The search looks among 13 crystals of two elements for one with a shear modulus of 130 GPa, to within 5 GPa. Candidates are calculated one after the other with PET-MAD-S 1.6 in UPET 0.3.1. For each candidate, the mean nearest-neighbour distance is already known from earlier calculations:

| candidate | mean nearest-neighbour distance (Å) |
|---|---|
| Ca3Al (Fm-3m) | 3.43 |
| MgS (wurtzite) | 2.45 |
| V2H (C222) | 1.77 |
| GeSn (Pmma) | 2.60 |
| LuAg (CsCl type) | 3.05 |
| TaNb (P4/mmm) | 2.87 |
| AlSb (zinc blende) | 2.68 |
| MoN (NiAs type) | 2.17 |
| TaAl5 (P6_322) | 2.78 |
| WP (I4_1md) | 2.45 |
| GeSe (R3m) | 2.64 |
| ThAs (CsCl type) | 3.15 |
| SiC5 (P-3m1) | 1.58 |

In earlier results for crystals of two elements, mean nearest-neighbour distance and shear modulus have mostly moved in opposite directions, a larger mean nearest-neighbour distance going with a lower shear modulus. This helps decide which candidate to try.

The first candidate is AlSb, with a shear modulus of 26 GPa.

The result is below the target. The next candidate, MoN, has a smaller mean nearest-neighbour distance of 2.17 Å and gives 130 GPa.

This is the crystal the search was looking for, found after two runs.